**Adjusting the biaxial strain in the (100) plane to obtain a target in-plane stress for BaCaVO4 (I4mm)**

We searched for the biaxial strain in the (100) plane that brought the in-plane stress of BaCaVO4 (I4mm) to −7.913 GPa, within 0.700 GPa, using PBEsol calculations performed with VASP. The grid of settings comprised -3, -1.5, +1.5 and +3 % only.

At +1.5 %, the initial calculation yielded 2.782 GPa.

The run so far had given a value that was too high. The next setting, −3 %, was taken on the side indicated because more stretching needs more tensile stress. It yielded −7.979 GPa. This was within the tolerance, and the search ended.